# Screening films that contain sodium for a target surface energy

The candidates are 11 films that contain sodium. The goal is a surface energy of 0.476 J/m², within 0.020 J/m². Each candidate is calculated separately with PBE in the unnamed code. The table below gives the known mean nearest-neighbour distance of each candidate. The values are taken from earlier calculations.

| candidate | crystal structure | film | mean nearest-neighbour distance (Å) |
|---|---|---|---|
| NaLaNi2O4(010) | Amm2 | 7.3 Å | 1.968 |
| NaLaO2(110) | I4_1/amd | 5.1 Å | 2.266 |
| NaY2ScS4(010) | C2/m | 7.7 Å | 2.634 |
| Na2FeCoF6(110) | C2/m | 8.9 Å | 2.041 |
| NaNdS2(11-20) | R-3m | 4.1 Å | 2.658 |
| Na2CoRuO4(010) | C2/m | 4.5 Å | 2.031 |
| NaBiS2(11-20) | R-3m | 12.2 Å | 2.676 |
| Na2Zn(101) | I4/mcm | 9.0 Å | 2.911 |
| NaSnP(11-20) | P6_3mc | 5.9 Å | 2.652 |
| Na2CoSnO4(010) | C2/m | 4.7 Å | 2.055 |
| NaLuSeS(110) | I4_1md | 11.9 Å | 2.671 |

Among films that contain sodium, a larger mean nearest-neighbour distance mostly goes with a lower surface energy. The search uses this to choose the next candidate.

1. Na2CoRuO4(010) is calculated first. It gives 0.989 J/m².
2. This result is too high. The next candidate therefore has a larger mean nearest-neighbour distance. It is NaY2ScS4(010), with a mean nearest-neighbour distance of 2.634 Å. Its result is 0.924 J/m².
3. The target is lower than this result. The next choice is Na2Zn(101), whose mean nearest-neighbour distance is larger, at 2.911 Å. It gives 0.274 J/m².
4. This result is too low. The next candidate therefore has a smaller mean nearest-neighbour distance. It is NaBiS2(11-20), with a mean nearest-neighbour distance of 2.676 Å. Its result is 0.395 J/m².
5. Since the value is too low, the next crystal needs a smaller mean nearest-neighbour distance. NaSnP(11-20) has a mean nearest-neighbour distance of 2.652 Å. Its calculated value is 0.484 J/m².

The calculation for NaSnP(11-20) yields 0.484 J/m², which satisfies the target. No further candidates are needed. The search used five runs.